Here the question is at which shear strain between [100] and [010] the minimum direct gap of SiGe (Pmna) comes to 1.606 eV (within 0.006 eV). Calculations with B3PW91 in PySCF 2.15.1 provide the answer. Before the calculations reported here, each structure was relaxed with PBE. Runs are available at 0, +1.5, +3 and +4.5 % and at no other settings.

Our first calculation was done at 0 %. It yields 1.631 eV.

Because the first run was already at a limit of the range and came out too high, the remaining choices all fall on one side. +1.5 % was next in line and produced 1.607 eV. This is within the tolerance of the target value, so the search ends here after two runs.